**Target density of CoSi2 (fluorite) reached through the biaxial strain in the (001) plane**

Calculations with r2SCAN in the unnamed plane-wave code are used to find the biaxial strain in the (001) plane at which CoSi2 (fluorite) has a density of 5.064 g/cm³, to within 0.006 g/cm³. No settings other than -1.6, -0.8, 0, +0.8 and +1.6 % were considered in the runs.

At 0 %, the first run yields 5.092 g/cm³. The result is too high, and stretching a crystal usually lowers its density. The next setting is therefore +1.6 %, for which 5.026 g/cm³ is obtained. The target is estimated at about +0.68 % by a straight line through the last two points. A run at +0.8 %, the nearest available setting, gives 5.061 g/cm³. The target is thus met within the tolerance after three runs.